Finding the biaxial strain in the (111) plane at which AlAs (zinc blende) reaches a target volume per atom

We now ask at which biaxial strain in the (111) plane the volume per atom of AlAs (zinc blende) reaches 23.612 Å³, to within 0.070 Å³, and we answer this with calculations using PBE in CP2K 2026.2. The calculations, however, can be carried out only at -2, -1, 0, +1 and +2 %, so any answer has to come from among these settings.

At +2 %, the first calculation gives a value of 24.340 Å³.
We know that stretching a crystal usually gives it more volume. With the current value too high, this points us toward +1 %, and the run there gives 23.973 Å³.
Fitting a straight line to the last two points, we expect the target at about 0.0 %, so the next run is at 0 %, the nearest available setting. It yields 23.610 Å³.
This meets the target of 23.612 Å³ within the tolerance, which brings the search to an end.